**CoPd (P4/mmm): reaching a target density of states near the Fermi level by varying the biaxial strain in the (001) plane**

The density of states near the Fermi level of CoPd (P4/mmm) depends on the biaxial strain in the (001) plane. We look for the biaxial strain in the (001) plane that gives 1.394 states/eV per atom, within 0.010 states/eV per atom. For this we run PBEsol calculations in Quantum ESPRESSO 7.5. The calculations can be done only at -1, 0, +1 and +2 %.

At 0 %, the first run gives 1.223 states/eV per atom.
The result is below the target. We do not yet know the direction. A second run at -1 % gives 1.165 states/eV per atom.
The result drifted from the target. So we turn around and run at +1 %. It gives 1.302 states/eV per atom.
The last two runs give a linear estimate of about +2.3 %. The nearest available setting is +2 %. There we get 1.395 states/eV per atom.
The tolerance is met. The search took four runs in total.

The next table collects the runs described so far. They are listed in the order they were made.

```
strain (%)  DOS within 0.2 eV of the Fermi level (states/eV per atom)
0                                                               1.223
-1                                                              1.165
1                                                               1.302
2                                                               1.395
```